Here the strain along [001] under uniaxial stress serves as the setting to be tuned. The goal is a volume per atom of 29.730 Å³ for LaMg (CsCl type), within 0.010 Å³, as calculated with PBEsol in the unnamed code. Only the settings -2, -1, 0, +1 and +2 % are accessible in the calculations.

At +2 %, the result is 29.984 Å³. It is known that stretching a crystal usually gives it more volume. With the current value too high, this fixes the side on which the next setting lies. The run at 0 % gave 29.859 Å³. A linear estimate from the last two results points to about −2.1 %. The run at −2 %, the closest available setting, gives 29.733 Å³. With this result, the target of 29.730 Å³ is met within the tolerance. The search is complete.